# Screening crystals of space group P-4m2 that contain nitrogen by elastic constant C12

This entry identifies which of 14 crystals of space group P-4m2 that contain nitrogen has an elastic constant C12 of 87 GPa, within 3 GPa. It calculates the elastic constant C12 for one candidate at a time with PBEsol in VASP.

For each candidate, the mean nearest-neighbour distance is already known from earlier calculations:

| candidate | mean nearest-neighbour distance (Å) |
|---|---|
| Ga3InN4 | 1.98 |
| LiAgPbN2 | 2.25 |
| Pd2NCl | 2.11 |
| B2PN | 1.73 |
| In2SbN | 2.38 |
| Al3InAs2N2 | 2.16 |
| AlGa3As2N2 | 2.14 |
| ScInN2 | 2.11 |
| InBN2 | 1.78 |
| Ni2NCl | 1.96 |
| NaTiCuN2 | 2.11 |
| ZrHfN2F2 | 2.21 |
| AlInB2N4 | 1.73 |
| KMgScN2 | 2.30 |

In earlier results for crystals of space group P-4m2 that contain nitrogen, the elastic constant C12 is mostly higher when the mean nearest-neighbour distance is larger. The candidates are chosen with this in mind.

1. ZrHfN2F2 comes first and gives 237 GPa.
2. The value is too high, so B2PN, with a smaller mean nearest-neighbour distance of 1.73 Å, comes next and gives 40 GPa.
3. The last two results, joined by a straight line, point to a mean nearest-neighbour distance of about 1.84 Å. InBN2 (1.78 Å) lies nearest and gives 73 GPa.
4. The value is too low, so Ni2NCl, with a larger mean nearest-neighbour distance of 1.96 Å, comes next and gives 23 GPa.
5. With Ni2NCl, the result drifts away from the target, so the rule based on the mean nearest-neighbour distance does not hold here. Since the value lies below the target, the search picks Al3InAs2N2, whose mean nearest-neighbour distance of 2.16 Å is larger. It gives 88 GPa.

This matches the target of 87 GPa, and the search ends after five runs.